The volume per atom of Zr2TaNbO8 (P-4m2) depends on the pressure. We seek the setting that gives 10.423 Å³, within 0.020 Å³, using calculations with PBEsol in VASP. The admissible settings for a run are 0, 2.5, 5 and 7.5 GPa. No other values can be treated.

At 0 GPa, the initial run gives 10.677 Å³. We know from physics that pressure lowers the volume per atom. With the present value too high, the appropriate next setting is 2.5 GPa, and the calculation there gives 10.549 Å³. Drawing a straight line through the two most recent points, we expect the target at roughly 5.0 GPa. The closest setting we can use is 5 GPa. It gives 10.428 Å³. This lies within the tolerance of the target, and the search ends here after three runs.